The task was to identify which of 8 crystals that contain lanthanum has a maximum zone-centre phonon frequency without LO shift of 329 cm⁻¹ within 8 cm⁻¹. The maximum zone-centre phonon frequency without LO shift was computed successively for individual candidates with PET-OMat-S in UPET.

Below, each candidate is listed together with its known mean atomic mass.

| candidate | mean atomic mass (u) |
|---|---|
| SrLaNi2S6 (Fm-3m) | 53.63 |
| La2CuAu (P4/mmm) | 134.58 |
| LaOF (R-3m) | 57.97 |
| La4MgS6O (P6_3mc) | 65.69 |
| La2TiGaO6 (P4/mmm) | 49.14 |
| LaCoCuSi2 (I-4m2) | 63.51 |
| LaMg2Pt9 (R-3m) | 161.94 |
| Li2LaIn (Heusler) | 66.90 |

Earlier results for crystals that contain lanthanum show that those with a higher mean atomic mass mostly have a lower maximum zone-centre phonon frequency without LO shift. This trend was used to guide the choice among the candidates. The search started with SrLaNi2S6, whose maximum zone-centre phonon frequency without LO shift comes out as 379 cm⁻¹. Since the result is too high, Li2LaIn, whose mean atomic mass is higher at 66.90 u, was calculated next, giving 310 cm⁻¹. Linear estimation from the two most recent results points to a mean atomic mass of about 63.25 u. Among the remaining crystals, LaCoCuSi2, with 63.51 u, is closest and gave 332 cm⁻¹. This agrees with the target of 329 cm⁻¹ within the tolerance, so this crystal is the one sought, identified after three runs.